Among 11 crystals of two elements, one is sought whose Debye temperature is 717.4 K within 10.0 K. Calculations with WC in SIESTA 5.4.2 are run on one candidate after another.

The candidates and their known mean atomic mass are as follows.

| candidate | mean atomic mass (u) |
|---|---|
| SnO (rock salt) | 67.4 |
| Ni3Pd (Cu3Au type) | 70.6 |
| NaGe2 (CdI2 type) | 56.1 |
| PbS (rock salt) | 119.6 |
| FeAu3 (Cu3Au type) | 161.7 |
| Pd3Ru (Cu3Au type) | 105.1 |
| ZrC (rock salt) | 51.6 |
| ZnTe (zinc blende) | 96.5 |
| CaTl (CsCl type) | 122.2 |
| CuSn4 (Ccce) | 107.7 |
| InSb (zinc blende) | 118.3 |

Among crystals of two elements, a higher mean atomic mass has mostly gone with a lower Debye temperature in earlier results. That guides the choice here. The first candidate is Ni3Pd. Its Debye temperature comes out at 451.5 K. That is below the target. A crystal with a lower mean atomic mass should help, so ZrC (51.6 u) is next, giving 711.3 K. That matches 717.4 K within the tolerance, so this is our crystal.